Runs with MACE-MPA-0 in MACE 0.3.16 determine at which biaxial strain in the (110) plane the mean nearest-neighbour distance of Sr3ZrHf2O9 (P4/mmm) equals 2.246 Å, within 0.002 Å. Only the settings -2.25, -1.5, -0.75 and 0 % are available for runs.

At -1.5 %, the first calculation yields 2.226 Å. The current result is too low, and stretching a crystal usually moves its atoms apart. The next run therefore uses -0.75 % and yields 2.236 Å. A straight line through the last two runs reaches the target at about 0.00 %. The nearest available setting is 0 %, which gives 2.245 Å. That is within the tolerance, which ends the search after three runs.